Tuning the density of Mg5Zn2O7 (C2/m) through the biaxial strain in the (100) plane

To find the biaxial strain in the (100) plane at which Mg5Zn2O7 (C2/m) has a density of 4.45 g/cm³, within 0.01 g/cm³, a series of MACE-MPA-0+D3(BJ) calculations was run in MACE. Runs can be performed at -1.5, 0, +1.5 and +3 %, and at no settings in between.

The search begins at 0 %, with a result of 4.54 g/cm³. At this point the result is too high. It is known that stretching a crystal usually lowers its density. This points the search toward +3 %, where the value is 4.36 g/cm³.

According to a straight line through the previous two runs, the target lies at about +1.5 %. At +1.5 %, the setting closest to this, the calculation gives 4.45 g/cm³. This is within the tolerance of the target, so the search ends here.